At what pressure does the band gap of Zn3SeS2 (P6_3mc) reach 1.750 eV, to within 0.020 eV? This question is addressed here by calculations with PBEsol in GPAW. The set of settings at which calculations were possible is limited to 0, 2, 4, 6 and 8 GPa.

The first calculation, at 6 GPa, gives 1.834 eV. This value is too high. Since a single run does not indicate in which direction to proceed, a second calculation is made at 2 GPa, which yields 1.660 eV. A linear estimate from the last two runs places the target near 4.1 GPa. The closest setting that can be used is 4 GPa, and there the value is 1.751 eV. With this result inside the tolerance, the search is complete after three runs.